I want the strain along [001] under uniaxial stress that brings the volume per atom of BAs (zinc blende) to 13.954 Å³, within 0.006 Å³, and I find it through MACE-MPA-0 calculations in MACE. Runs are possible at 0, +0.8, +1.6 and +2.4 %, and at no settings outside this list.

I start at +2.4 %, which gives 13.968 Å³.

So far the result has been too high. Stretching a crystal usually gives it more volume, which is why I chose +1.6 % for the next run. The result was 13.939 Å³.

The search ends without a match. The target of 13.954 Å³ lies between the results for +1.6 % and +2.4 %, two neighbouring settings, but neither result is within the tolerance. The closest is +2.4 %, with 13.968 Å³. A straight line between the two results reaches the target at about +2.01 %.